I want to know at what share of Hg replaced by Zn the lattice parameter a of CdHg3Te4 (P-43m) comes to 6.411 Å, within 0.020 Å, and I determine this from PBEsol calculations run in VASP. For this check, calculations are possible at 0, 33.3, 66.7 and 100 % only, and I cannot add intermediate settings.

The first run, at 0 %, gives 6.512 Å.
The first run was at the end of the setting range, and its value was too high. With only one direction left, I moved to 66.7 %, which gave 6.285 Å.
A linear estimate from the last two points puts the target near 30 %. I ran the closest setting, 33.3 %, and got 6.399 Å.
The result is within tolerance of the target, so no further runs are needed. Total: three runs.